Search among films that contain gallium for a crystal with the wanted band gap

Among 16 films that contain gallium, we look for one whose band gap equals 3.3 eV, within 0.1 eV, calculating one candidate after another with LDA in VASP 6.6.1. Earlier calculations provide the following values of the mean nearest-neighbour distance for the candidates.

```
candidate,crystal structure,film,mean nearest-neighbour distance (Å)
GaAl3As4(010),Cm,4.0 Å,2.3821
GaIn2P3(100),Imm2,8.0 Å,2.3866
La2AlGaO6(11-20),R-3,8.1 Å,1.9602
Al2Ga2InAs5(010),Imm2,4.0 Å,2.4018
AlGaO3(100),C2/m,11.5 Å,1.8293
LiGaO2(11-20),R-3m,8.7 Å,1.9283
GaInBiAs(11-20),P3m1,8.7 Å,2.5312
ZnGaNiBi(11-20),P3m1,6.1 Å,2.4240
GaInSbAs(11-20),R3m,8.5 Å,2.5432
Ga2InSbAs2(11-20),P3m1,8.4 Å,2.4844
Mn5Al2Ga3(110),–,"9 Å, Al at the surface",2.5245
Mn3Ga(0001),P6_3/mmc,6.1 Å,2.3565
GaCuSe2(110),I-42d,7.8 Å,2.3315
AlGa2P3(11-20),P3m1,5.7 Å,2.3200
Mn5Ga3Pt2(110),–,"9 Å, Pt at the surface",2.5484
AlGa4As3P2(11-20),R3m,3.9 Å,2.3269
```

The search draws on earlier results for films that contain gallium, which show that a larger mean nearest-neighbour distance mostly comes with a smaller band gap. The first candidate is Ga2InSbAs2(11-20), with a band gap of 0.8 eV. The result lies below the target. We move to a smaller mean nearest-neighbour distance and take La2AlGaO6(11-20) (1.9602 Å), which yields 3.2 eV. The search therefore ends with this crystal as the one sought.